We want to find the biaxial strain in the (001) plane at which TiNbGa2 (Pmmm) has a volume per atom of 15.098 Å³, with a tolerance of 0.020 Å³. To do this, we run PBEsol calculations in Quantum ESPRESSO 7.5 at several settings. The available settings are -2.25, -1.5, -0.75 and 0 %. Any answer therefore has to be one of these values.

The first run, at 0 %, gives 15.539 Å³.
The result so far is too high. Since stretching a crystal usually gives it more volume, the next setting should lie on the side that corrects this, so we ran −1.5 %, which gave 15.243 Å³.
Drawing a straight line through the last two results, we expect the target near −2.23 %. We take the closest setting we can, −2.25 %, and get 15.112 Å³.
That is close enough to the target of 15.098 Å³, and no further runs were needed. In total the search took three runs.